Which pressure gives NaTaN2 (R-3m) a density of 8.48 g/cm³ within 0.03 g/cm³? Runs with r2SCAN in VASP answer this. Runs are possible only at 0, 2.5, 5, 7.5 and 10 GPa.

Run 1 at 5 GPa: 8.37 g/cm³. It is known that pressure raises the density. With the value too low, this favours 7.5 GPa, which gives 8.50 g/cm³. That matches 8.48 g/cm³ within tolerance, and the search stops here, after two runs. Interpolating between runs gives about 7.12 GPa for exactly 8.48 g/cm³.